# Mean nearest-neighbour distance of BaSnO3 (cubic perovskite) as a function of shear strain between [110] and [001]

At which shear strain between [110] and [001] does the mean nearest-neighbour distance of BaSnO3 (cubic perovskite) reach 2.2277 Å, within 0.0004 Å? We answer this with rigid-ion Morse calculations in LAMMPS 22 Jul 2025. Settings available for runs: 0, +1.5, +3 and +4.5 %. Intermediate values are not covered.

The search begins at 0 %, with a result of 2.2335 Å. +1.5 % is tried next and gives 2.2304 Å. It was the only direction left, because the first run used an extreme setting and its value was too high. The last two runs, joined by a straight line, point to about +2.8 %. The closest setting we can use is +3 %, giving 2.2275 Å. With this result inside the tolerance, the search is complete.